Which share of Al replaced by In gives the wanted mean nearest-neighbour distance for Al3GaO6 (R3)

The mean nearest-neighbour distance of Al3GaO6 (R3) should come to 1.96 Å, within 0.01 Å. The question is which share of Al replaced by In achieves this. Runs with PBEsol in ABINIT are used to find out. The search is limited to 0, 33.3, 66.7 and 100 %. Runs cannot be made at any other setting.

The search starts at 100 %. The result is 2.05 Å. Run one sat at the edge of the available settings. It came out too high. The remaining candidates all lie on one side. Next is 33.3 %. Its value is 1.92 Å.

The last two runs define a straight line. It meets the target near 54 %. The run is made at 66.7 %, the nearest setting, and gives 1.96 Å. This is within the tolerance. The search ends.

The runs above are summarized in the table below. They are listed in the sequence in which they were run.

```
share replaced (%)  mean nearest-neighbour distance (Å)
100                                                2.05
33.3                                               1.92
66.7                                               1.96
```